So for Bi2Sb2Te3Se3 (Cm), we're looking for the pressure where the lattice parameter b comes out at 4.206 Å, within 0.005 Å. The runs are PBE+D3(BJ), done in Quantum ESPRESSO. Runs are possible at 0, 1.5, 3 and 4.5 GPa. That's the full list.

At 1.5 GPa, the result is 4.170 Å. That's our starting point.

Our value is too low. Because pressure usually shortens the lattice parameters, the next step is 0 GPa. It gives 4.206 Å. Close enough to 4.206 Å. We can stop.